Which of these 11 crystals of space group I4/m has a band gap of 3.128 eV, to within 0.100 eV? We find out by calculating candidates one after another with revPBE in SIESTA. All structures used here come from an earlier relaxation with PBEsol.

The table gives the mean atomic mass of each candidate, which is known in advance.

| candidate | mean atomic mass (u) |
|---|---|
| CoAu4 | 169 |
| Sr2HfSnO6 | 57 |
| Sr2MgWO6 | 48 |
| CoCu4 | 63 |
| Sr2HfTiO6 | 50 |
| LaLu2AlO6 | 61 |
| Ta5Sb4 | 155 |
| Lu2ScAlO6 | 52 |
| CoAg4 | 98 |
| Lu2TiAlO6 | 52 |
| Lu2YAlO6 | 56 |

For crystals of space group I4/m, earlier results point to a trend: as the mean atomic mass goes up, the band gap mostly goes down. So a higher mean atomic mass suggests a smaller band gap, and we pick accordingly. For the first candidate, Sr2HfTiO6, the band gap is 2.782 eV. Below target, so on to Sr2MgWO6, where the mean atomic mass is lower (48 u). It gives 3.064 eV. This crystal fits the requirement, which wraps up the search after two runs.